Finding the share of Zn replaced by Mg at which ZnCdTe2 (P-4m2) reaches a target band gap

We want the share of Zn replaced by Mg at which ZnCdTe2 (P-4m2) has a band gap of 1.826 eV. A tolerance of 0.020 eV is allowed. The runs use r2SCAN in VASP. The structures used here come from an earlier relaxation with PBEsol. The setting is limited to a fixed set. It can take 0, 25, 50, 75 and 100 %, and nothing in between.

The first run is at 100 %. It gives 2.098 eV. The first run used the setting at one end of the range, and its value came out too high. Only settings on one side remain, so 50 % is next. It gives 1.781 eV. The runs at 50 % and 100 % lie on opposite sides of the target. A setting between them, 75 %, gives 1.823 eV. This meets the target of 1.826 eV. The search took three runs. To hit 1.826 eV exactly, the setting would be about 75.3 %. This is an interpolation between the runs.